**A search among crystals of three elements for a prescribed minimum direct gap**

Sequential RPBE calculations in GPAW 26.7.0 are used to identify, among 12 crystals of three elements, a crystal with a minimum direct gap of 1.988 eV within 0.200 eV. Crystal structures were relaxed beforehand with PBE. For guidance, the already known mean atomic mass of the candidates is tabulated below.

```
candidate	mean atomic mass (u)
ZnSiN2 (Pna2_1)	30.4
SnSiO4 (P-42_1m)	35.1
ZnCdTe2 (R3m)	108.2
SnC3O8 (P3m1)	23.6
TaNbS5 (Pmn2_1)	62.0
Si4Ge5Sn (Imm2)	59.4
ZrSi2O6 (C222)	27.0
GaAlSb2 (P3m1)	85.1
Sc2AlN3 (Immm)	26.5
Ba2CaCl6 (I4/mmm)	58.6
Cd2TeS (Cm)	96.1
SnSiO4 (Cmmm)	35.1
```

Candidates are ordered using a trend found earlier for crystals of three elements, in which a higher mean atomic mass mostly goes with a smaller minimum direct gap.

Initial candidate: ZrSi2O6, with 5.127 eV. The next candidate, GaAlSb2, has a higher mean atomic mass of 85.1 u, chosen because the last result was too high. Its result is 0.159 eV. A linear estimate in mean atomic mass gives about 63.7 u. The best match left is TaNbS5 (62.0 u), with 0.987 eV. The last value lies below the target. Moving to a lower mean atomic mass, SnSiO4 (P-42_1m) (35.1 u) is calculated, and 1.842 eV is obtained. With this result, the crystal matching the target of 1.988 eV is found.